Calculations with PBEsol in the unnamed code, done one candidate at a time, were used to find which of 13 crystals of space group Cm has a maximum zone-centre phonon frequency without LO shift of 589 cm⁻¹, within 30 cm⁻¹.

The bulk modulus of each candidate is known from earlier calculations:

| candidate | bulk modulus (GPa) |
|---|---|
| Sc2TiSnO7 | 128 |
| AlB5As2P4 | 138 |
| ZnCdHg4Te6 | 43 |
| Sc3AlGaN5 | 214 |
| ZnSnTe2 | 46 |
| Al2InAsP2 | 75 |
| CaMg2ZnCd2O6 | 108 |
| SiGe8Sn | 64 |
| In5BP6 | 75 |
| NbAl2SbO8 | 178 |
| Ga5AsP4 | 82 |
| In4SbAs2P | 54 |
| B3SbAsP | 135 |

Previous results for crystals of space group Cm say that a higher bulk modulus mostly means a higher maximum zone-centre phonon frequency without LO shift, at least within this group. The search relies on that.

The first run, for AlB5As2P4, gives 787 cm⁻¹. Since the value is too high, a lower bulk modulus is needed. CaMg2ZnCd2O6, with 108 GPa, gives 576 cm⁻¹. This crystal meets the target within the tolerance. Total: two runs.